### The band gap of WMoTe4 (P-6m2) as a function of strain along [0001] under uniaxial stress

The question is which strain along [0001] under uniaxial stress gives WMoTe4 (P-6m2) a band gap of 0.52 eV, within 0.01 eV. Runs at several settings with LDA in PySCF answer it. The crystal structures had been relaxed with PBE+D3(BJ) before these calculations. For reference, the available settings are -3.6, -2.4, -1.2 and 0 %, and no others.

Starting at 0 %, the calculation gives 0.59 eV.

A value above the target at the outermost setting leaves settings on one side only. The next, −2.4 %, yields 0.44 eV.

A straight line through the last two runs reaches the target at about −1.1 %. The nearest available setting is −1.2 %, which gives 0.52 eV.

The value is now close enough to 0.52 eV, and the search ends after three runs.